Among 10 point defects in crystals that contain sulfur, one with a change in volume per atom of −1.0 % is sought. The tolerance is 0.2 %. Candidates are calculated one after the other with PBE+D3(BJ) in GPAW. Each candidate already has a calculated distance to the site's neighbours. The values are as follows.

\begin{tabular}{lrrr}
\hline
candidate & crystal structure & defect & mean distance to neighbours (Å) \\
\hline
TaS2 & P6\_3/mmc & 25\% Cl & 2.5245 \\
Ga4Se3S & P3m1 & 8.33\% I & 2.7835 \\
Pt2Te2SeS & P3m1 & I-doped, cell of 24 atoms & 2.7704 \\
VWS4 & P-6m2 & 25\% P & 2.4335 \\
SnS2 & CdI2 type & P-doped, cell of 27 atoms & 2.5934 \\
W2Mo2SeS7 & P3m1 & Te-doped, cell of 48 atoms & 2.6961 \\
TaMoS4 & P-6m2 & 6.25\% As & 2.6394 \\
Ga8Se7S & Cm & Ge-doped, cell of 32 atoms & 2.5041 \\
W2Se3S & P3m1 & P-doped, cell of 24 atoms & 2.4215 \\
Al4TeSe2S & P3m1 & P-doped, cell of 32 atoms & 2.3309 \\
\hline
\end{tabular}

The candidates are point defects in crystals that contain sulfur. For such point defects in crystals that contain sulfur, earlier results link a larger distance to the site's neighbours with a larger change in volume per atom in most cases. The choice relies on this link.

Ge-doped Ga8Se7S is calculated first. Its change in volume per atom is 0.7 %. The result is too high. Next comes P-doped W2Se3S, with a smaller distance to the site's neighbours of 2.4215 Å. Its value is −0.7 %. That is too high. The next candidate has a smaller distance to the site's neighbours. It is P-doped Al4TeSe2S, with a distance to the site's neighbours of 2.3309 Å. It gives −1.9 %. No crystal was found. By the guiding rule, the distance to the site's neighbours should lie between 2.3309 Å and 2.4215 Å. None of the remaining candidates has a distance to the site's neighbours in that window. The nearest value was −0.7 %, for P-doped W2Se3S. The target was −1.0 %.